**Shear strain between [110] and [001] as a control on the band gap of GaSb (zinc blende)**

The aim here is to find the shear strain between [110] and [001] at which GaSb (zinc blende) attains a band gap of 0.715 eV, to within 0.005 eV. The band gap is computed with mBJ in VASP 6.6.1. The geometries were taken from an earlier relaxation with r2SCAN. Calculations are available only at the following settings: 0, +0.75, +1.5 and +2.25 %.

The first run, at 0 %, gives 0.810 eV. A value that is too high at the very end of the range leaves only one direction open. The search accordingly moves to +1.5 %, where the result is 0.747 eV. The last two runs, joined by a straight line, point to roughly +2.26 %. At +2.25 %, the closest setting available, the value is 0.714 eV. With the result now inside the tolerance, the search ends. It required three runs in all.

For reference, all of these runs are collected in the following table in the order they were made.

```
strain (%)  band gap (eV)
0                   0.810
1.5                 0.747
2.25                0.714
```